## Matching a target Debye temperature within crystals of space group I-4m2

The aim is to find, among 9 crystals of space group I-4m2, a crystal with a Debye temperature of 187 K, to within 10 K. Each candidate is calculated in turn with SevenNet-0 in SevenNet 0.13.0. Known mean nearest-neighbour distances from earlier calculations, one per candidate:

```
candidate    mean nearest-neighbour distance (Å)
Al2CuPSe2                                  2.405
InAgAu2                                    2.966
La2Ti3MnO10                                1.998
HfTiSiGeO8                                 1.763
Ga2CuPSe2                                  2.405
ZrCoNiSi2                                  2.386
ZrHfGe2O8                                  1.828
ScAl2N3                                    1.952
In2CuPSe2                                  2.512
```

Earlier results for crystals of space group I-4m2 show that those with a larger mean nearest-neighbour distance mostly have a lower Debye temperature. I use this to guide the choice.

Starting with La2Ti3MnO10, I obtain 473 K. Too high. I pick In2CuPSe2, with a larger mean nearest-neighbour distance of 2.512 Å, and get 227 K. That is too high, so I turn to a crystal with a larger mean nearest-neighbour distance: InAgAu2, at 2.966 Å. It gives 73 K. Search ended without a match. The results and the guiding rule point to a mean nearest-neighbour distance between 2.512 Å and 2.966 Å, but none of the remaining candidates falls in that interval. Closest result: In2CuPSe2, with 227 K.